For 11 crystals of space group R-3, the band gap is not yet known. The crystal that reaches 4.664 eV, within 0.200 eV, is located by calculating the candidates successively with r2SCAN in GPAW 26.7.0. For each of the candidates, the mean nearest-neighbour distance is already known from previous calculations and is shown below.

| candidate | mean nearest-neighbour distance (Å) |
|---|---|
| Sr3WO6 | 2.10 |
| NaY2FeO6 | 1.97 |
| ScInO3 | 2.08 |
| LiSbF6 | 1.90 |
| NaBiF6 | 2.04 |
| MgSnB2O6 | 1.52 |
| NbAl10W | 2.72 |
| Mg3WO6 | 1.94 |
| SrSnB2O6 | 1.56 |
| W6Mo | 2.74 |
| MnSnO3 | 2.06 |

Within crystals of space group R-3, earlier calculations show that a smaller band gap mostly accompanies a larger mean nearest-neighbour distance. Candidates are chosen with this in mind.

The first candidate is ScInO3, for which the band gap comes out as 3.912 eV.

A smaller mean nearest-neighbour distance is called for, as the last value was too low. For Mg3WO6, with a mean nearest-neighbour distance of 1.94 Å, the calculation gives 3.776 eV.

The result for Mg3WO6 moved away from the target, contrary to the rule of thumb. The mean nearest-neighbour distance is therefore not the only factor, and the search continues. Being too low, this result points to a crystal with a smaller mean nearest-neighbour distance. The choice falls on SrSnB2O6 (1.56 Å), which yields 4.709 eV.

The search thus ends with this crystal, whose value matches the target of 4.664 eV within the tolerance.